## Selection of a crystal by minimum direct gap from crystals that contain sulfur

To identify which of 14 crystals that contain sulfur reaches a minimum direct gap of 1.03 eV, within 0.08 eV, the candidates are calculated in turn with optB88-vdW in VASP. The crystal structures had been relaxed beforehand with r2SCAN. The table below gives the mean atomic mass, which is known beforehand for each candidate.

\begin{tabular}{lrr}
\hline
candidate & structure & mean atomic mass (u) \\
\hline
ZnS & R3m & 48.7 \\
Sc2AlGaS6 & Cm & 37.9 \\
Cd2Pb2TeS3 & R3m & 107.9 \\
Zn5TeSeS3 & R3m & 63.0 \\
Mg2Cd2TeS3 & R3m & 62.2 \\
Zn2CdTe2S & Cm & 88.4 \\
Mg2CdSe2S & Cmc2\_1 & 58.5 \\
CuAg2PS4 & I-4 & 54.8 \\
Zn4TeSe2S & P3m1 & 72.4 \\
BeCd3SeS3 & R3m & 65.2 \\
MgZnCd2S4 & Cm & 55.3 \\
Zn5PbS6 & P3m1 & 60.5 \\
K2GaInS4 & I-4 & 48.9 \\
Li2GaInS4 & I-4 & 40.8 \\
\hline
\end{tabular}

The choice is guided by earlier results for crystals that contain sulfur, in which those with a higher mean atomic mass mostly have a smaller minimum direct gap. The search starts with Mg2CdSe2S, giving 2.09 eV. Since the target has been exceeded, Zn2CdTe2S is chosen for its higher mean atomic mass of 88.4 u, and it gives 0.60 eV. From a linear estimate through the last two results, the target corresponds to a mean atomic mass of about 79.8 u. The closest remaining candidate is Zn4TeSe2S, with 72.4 u, which yields 0.30 eV. Against the rule of thumb, the result for Zn4TeSe2S lies further from the target, so other factors besides the mean atomic mass must play a role. The search continues. As the value is too low, Zn5PbS6 is calculated next, its mean atomic mass being lower at 60.5 u. The result is 1.06 eV. This crystal is therefore the one sought, and the search is ended.